Among 11 films that contain tungsten, which has a density of states near the Fermi level of 0.52 states/eV per atom, within 0.03 states/eV per atom? To find out, we calculated the density of states near the Fermi level of one candidate at a time with PBE in VASP.

The following table lists the mean nearest-neighbour distance of each candidate, taken from earlier calculations.

| candidate | crystal structure | film | mean nearest-neighbour distance (Å) |
|---|---|---|---|
| WN(10-10) | – | 8 Å, W at the surface | 1.98 |
| Cu5W(10-10) | P6_322 | 7.8 Å | 2.49 |
| NbW2Mo2(100) | C2/m | 6.5 Å | 2.64 |
| TiWC(11-20) | P3m1 | 7.5 Å | 2.07 |
| W4Mo(110) | C2/m | 4.2 Å | 2.50 |
| Nb3W(110) | Fm-3m | 6.9 Å | 2.78 |
| WSi2(001) | – | 12 Å, Si at the surface | 2.57 |
| ZrHfWN3(010) | Imm2 | 4.5 Å | 2.17 |
| W2Mo(001) | – | 14 Å, W at the surface | 2.68 |
| NbW2(100) | I4/mmm | 4.8 Å | 2.65 |
| Hf3Ta2W5C5(11-20) | – | 8 Å, Ta at the surface | 2.12 |

The choice is guided by earlier results for films that contain tungsten: those with a larger mean nearest-neighbour distance mostly also have a higher density of states near the Fermi level.

Starting with NbW2(100), we obtain a density of states near the Fermi level of 1.59 states/eV per atom.

Too high a value calls for a smaller mean nearest-neighbour distance. The next candidate is WN(10-10), at 1.98 Å, and it gives 0.51 states/eV per atom.

That matches the target of 0.52 states/eV per atom, so this is the crystal sought, found after two runs.